Finding the thickness of a hydrogen-capped film with (110) faces at which SiGe (zinc blende) reaches a target minimum direct gap

Target: a minimum direct gap of 2.126 eV ± 0.070 eV for SiGe (zinc blende). Runs with PBE in VASP vary the thickness of a hydrogen-capped film with (110) faces until the target is met. These calculations use structures relaxed earlier with PBEsol. Runs are possible only at 3.9, 7.8, 11.7 and 15.7 Å.

We start at 15.7 Å and get 0.857 eV. The first run uses the setting at one end of the range and gives a value that is too low. Only settings on one side remain, so 7.8 Å comes next. It gives 1.227 eV. The direction is right, but the step is too short. At 3.9 Å, the value becomes 2.161 eV. This lies within the tolerance, so the search ends after three runs.

The table below lists all runs in the order in which they were made.

```
thickness (Å)  minimum direct gap (eV)
15.7                             0.857
7.8                              1.227
3.9                              2.161
```